Target: a volume per atom of 28.99 Å³ for AlGa5Sb6 (P3m1), within 0.06 Å³. To get there, the biaxial strain in the (11-20) plane is changed and each run is calculated in VASP 6.6.1 with PBEsol. We can set up runs at -1.5, -0.75, 0, +0.75 and +1.5 % and at no other setting.

At 0 % the result is 28.66 Å³. So far the value is too low. Known from physics: stretching a crystal usually gives it more volume. Next run uses +1.5 % and gives 29.30 Å³.

A straight line through the last two runs reaches the target at about +0.77 %. The nearest available setting is +0.75 %, which gives 28.98 Å³. This meets the target of 28.99 Å³. Search ends.

Each run from the steps above appears here in sequence.

<table>
<tr><th>strain (%)</th><th>volume per atom (Å³)</th></tr>
<tr><td>0</td><td>28.66</td></tr>
<tr><td>1.5</td><td>29.30</td></tr>
<tr><td>0.75</td><td>28.98</td></tr>
</table>